Among 15 crystals of three elements, the aim was to find one with a heat capacity at 300 K of 19.1 J/(K·mol of atoms) within 0.2 J/(K·mol of atoms). The heat capacity at 300 K was calculated for one candidate at a time with PBEsol in VASP.

For each candidate, the mean nearest-neighbour distance was already available from earlier calculations and is listed here.

```
candidate     structure  mean nearest-neighbour distance (Å)
NaLiS      half-Heusler                                 2.66
Li2CuSn           F-43m                                 2.69
RbLuSe2            R-3m                                 2.95
Y2HfB6             R-3m                                 2.08
CoAsS             P2_13                                 2.27
ZnAlRh2          P4/mmm                                 2.57
CsRb3Br4          Pm-3m                                 3.48
NbGaFe2         Heusler                                 2.53
BaCa3S4           Pm-3m                                 2.93
SrBi2O6           P-31m                                 2.17
GaAgTe2           I-42d                                 2.66
Be2SeS            P-4m2                                 2.14
ZrPtSi     half-Heusler                                 2.63
Mg8Ge3Sn          Pm-3m                                 2.78
KLaTe2             R-3m                                 3.28
```

Candidates were selected using the trend found earlier for crystals of three elements: a larger mean nearest-neighbour distance mostly came with a higher heat capacity at 300 K.

The initial candidate, BaCa3S4, gave a heat capacity at 300 K of 24.0 J/(K·mol of atoms).

As the last result was too high, the search moved to a smaller mean nearest-neighbour distance and took Y2HfB6 (2.08 Å), giving 17.5 J/(K·mol of atoms).

From the last two results, a straight line indicated a mean nearest-neighbour distance of about 2.29 Å. Of the crystals not yet calculated, CoAsS (2.27 Å) was closest and gave 21.7 J/(K·mol of atoms).

According to a linear estimate, the target corresponded to a mean nearest-neighbour distance of about 2.15 Å. The next candidate was Be2SeS (2.14 Å), which gave 19.0 J/(K·mol of atoms).

This value agreed with the target of 19.1 J/(K·mol of atoms) within the tolerance, and the crystal was taken as the one sought.